A sequence of runs with r2SCAN in GPAW is carried out to identify the strain along [001] under uniaxial stress at which the density of InBSb2 (P-4m2) equals 5.997 g/cm³ within 0.005 g/cm³. The settings considered here are restricted to -1.5, 0, +1.5 and +3 %.

At +3 %, a value of 5.897 g/cm³ is obtained. It is known that stretching a crystal usually lowers its density. With the current value too low, the calculation was therefore repeated at 0 %, which yielded 5.966 g/cm³. A straight line through the last two runs reaches the target at about -1.3 %. The nearest available setting, -1.5 %, gives 5.997 g/cm³. With this value, the target of 5.997 g/cm³ is met within the tolerance, so the search was ended after three runs.